We seek the share of Ag replaced by Na at which AgI (zinc blende) attains a volume per atom of 43.560 Å³, within 0.500 Å³, using PET-OMat-S calculations in UPET 0.3.1. Calculations are, however, available only at 0, 25, 75 and 100 %, so the answer must be drawn from these settings alone.

A first calculation at 100 % produces 46.007 Å³. At the extreme setting tried first, the value came out too high. This leaves only the settings on one side of it, and of these 25 % is the next to be tried, yielding 38.464 Å³. Taking the last two results to lie on a straight line gives an estimate of about 76 %, and the run is made at the nearest available setting, 75 %. It gives 43.270 Å³. With 43.270 Å³ at 75 %, the target of 43.560 Å³ is met, after three runs.